Searching among crystals that contain tantalum for a chosen entropy at 298 K

Calculations with PET-OMAD-S in UPET 0.3.1 are used to identify which of 13 crystals that contain tantalum reaches an entropy at 298 K of 21.92 J/(K·mol of atoms), within 0.70 J/(K·mol of atoms). The candidates are treated one at a time. The mean atomic mass is already known for each candidate and is listed in the following table.

\begin{tabular}{lrr}
\hline
candidate & structure & mean atomic mass (u) \\
\hline
TaW2Mo & Pmmm & 161.1 \\
TaC & zinc blende & 96.5 \\
Ta3NbC4 & Pm-3m & 85.5 \\
TaW2N3 & R32 & 98.4 \\
Li2TaNbO6 & R3 & 38.4 \\
Ta2Co & I4/mcm & 140.3 \\
TiTaC2 & R-3m & 63.2 \\
TaSiGe & P4/nmm & 93.9 \\
TaMo3 & P4/mmm & 117.2 \\
Zr2TaC2N & P-3m1 & 66.9 \\
TaCo2Ru & P4/mmm & 100.0 \\
TaW2Mo & F-43m & 161.1 \\
TaPd & P4/mmm & 143.7 \\
\hline
\end{tabular}

Previous results for crystals that contain tantalum reveal that the mean atomic mass and the entropy at 298 K tend to rise together, those with a higher mean atomic mass mostly having a higher entropy at 298 K. This helps to narrow the search.

The first candidate is TaCo2Ru, whose entropy at 298 K comes out as 29.60 J/(K·mol of atoms). The result exceeds the target, and the search turns to a lower mean atomic mass. The choice is TiTaC2, at 63.2 u, which yields 16.82 J/(K·mol of atoms). The target should lie near a mean atomic mass of 77.9 u, by a straight line through the last two results. Ta3NbC4 has 85.5 u, the nearest value left. The calculation gives 22.44 J/(K·mol of atoms). This is the crystal the search was meant to find, and it took three runs to reach it.